Finding the strain along [1-100] under uniaxial stress at which Zn4AlInO7 (P6_3/mmc) reaches a chosen volume per atom

Using Quantum ESPRESSO with PBEsol, several runs were made to find the strain along [1-100] under uniaxial stress at which Zn4AlInO7 (P6_3/mmc) has a volume per atom of 11.431 Å³, allowing a difference of 0.004 Å³. Only a fixed set of settings is available for the runs, namely -2.4, -1.6, -0.8 and 0 %.

A first run is made at 0 %, and it gives 11.490 Å³.
Because stretching a crystal usually gives it more volume, and the value at this point is too high, it makes sense to move to -1.6 %. This run gave 11.431 Å³.
Since this lies within the tolerance, no further runs are needed.